**Matching a required band gap within crystals that contain gallium**

Which of 13 crystals that contain gallium has a band gap of 1.52 eV within 0.07 eV? Candidates are calculated one at a time with rSCAN in VASP. Structures: relaxed in advance with PBEsol, not with the method used for these values. The candidates and their known mean atomic mass values are as follows.

```
candidate,mean atomic mass (u)
Sr2GaSbO6 (Fm-3m),46
GaBiSbP (Pmm2),108
GaAlN2 (R-3m),31
Ga5InSb6 (Cm),99
Ga4Sb3N (P-43m),82
GaInO3 (Cm),47
GaBiN2 (P3m1),77
GaIn2Ag12Sn (I4/mmm),107
AgGaS2 (I-42d),60
GaAuO2 (P6_3/mmc),75
Nb2GaCo3 (P6_3/mmc),72
YSc3GaN5 (I4mm),36
GaIn4Sb5 (Imm2),114
```

Among crystals that contain gallium, mean atomic mass and band gap mostly move in opposite directions in earlier results: a higher mean atomic mass goes with a smaller band gap. The search uses this.

1. Nb2GaCo3 is calculated first. Its band gap is 0.00 eV.
2. Since the value falls short of the target, GaAlN2 is chosen next for its lower mean atomic mass of 31 u. Result: 2.62 eV.
3. From a straight line through the two latest results, the target corresponds to a mean atomic mass of about 48 u. The next candidate is GaInO3, at 47 u, with a result of 1.84 eV.
4. A straight line through the last two results places the target at a mean atomic mass of about 54 u. Of the remaining candidates, AgGaS2 is nearest, at 60 u, and gives 1.48 eV.

This crystal meets the target of 1.52 eV within tolerance. The search ends after four runs.